The aim is to find which of 11 crystals that contain carbon has a density of 8.23 g/cm³, to within 0.20 g/cm³. The density is calculated with LDA in VASP 6.6.1, one candidate at a time.

For every candidate, the mean atomic mass is known in advance:

| candidate | structure | mean atomic mass (u) |
|---|---|---|
| Hf2NbCN2 | P-3m1 | 81.65 |
| Si2SnCO8 | Pmmm | 26.24 |
| Zr2HfC3 | I4/mmm | 66.16 |
| Zn3TeC | Pmmm | 67.15 |
| HfNbC2 | R-3m | 73.85 |
| Zr6HfCN6 | Cm | 58.71 |
| Si6GeSn2C7 | P3m1 | 35.16 |
| In2CO | P3m1 | 64.41 |
| TaNb2CN2 | Immm | 67.80 |
| TiWC2 | R-3m | 63.93 |
| ZrNbC2 | P-3m1 | 52.04 |

For crystals that contain carbon, previous results indicate that the mean atomic mass and the density tend to rise together, a higher mean atomic mass mostly accompanying a higher density. The next candidate is chosen with this in mind.

The first candidate is ZrNbC2, with a density of 7.35 g/cm³. Since the result falls short of the target, Zr6HfCN6 is chosen next for its higher mean atomic mass of 58.71 u. Its value is 8.34 g/cm³. This crystal matches the target within the tolerance and is the one sought.